We are given 15 crystals that contain bromine and need one with an effective hole mass of 0.998 mₑ, to within 0.050 mₑ. Candidates are calculated one by one using GLLB-SC in GPAW. Structural relaxation was not part of these runs: it had been done before with PBEsol. Earlier calculations give the following values of band gap for the candidates.

| candidate | band gap (eV) |
|---|---|
| CaBr2 (Pnnm) | 8.240 |
| TlBiBr4 (Cmmm) | 2.457 |
| Sr2PBr (R-3m) | 3.308 |
| Rb2SI3Br3 (R3m) | 1.444 |
| Cs2Ge2I3Br3 (Cm) | 0.924 |
| Na4Br3Cl (Pm-3m) | 8.215 |
| CsKAgBiBr6 (F-43m) | 2.285 |
| Cs2LiBiBr6 (Fm-3m) | 4.830 |
| Ca2PBr (R-3m) | 3.158 |
| Mg3Br4F2 (I4/mmm) | 6.779 |
| TlPbI2Br (P2_1/m) | 3.130 |
| Sr2AsBr (R-3m) | 3.045 |
| Ca2Mg2As2IBr (Pmm2) | 2.824 |
| Cs2AgBiBr6 (Fm-3m) | 2.310 |
| K3BrO (Pm-3m) | 4.388 |

Since earlier results for crystals that contain bromine show that a larger band gap mostly comes with a larger effective hole mass, the band gap serves as a guide. A first calculation on Cs2Ge2I3Br3 returns 0.072 mₑ. Too low, then. Next is K3BrO, whose band gap of 4.388 eV is larger, and it yields 1.644 mₑ. A straight line through the last two results puts the target at a band gap of about 2.964 eV. Of the remaining candidates, Sr2AsBr (3.045 eV) comes nearest and gives 0.787 mₑ. The last two results, joined by a straight line, point to a band gap of about 3.376 eV. Nearest among those left is Sr2PBr (3.308 eV), which yields 0.966 mₑ. Here we have found the crystal in question, and no further run is needed.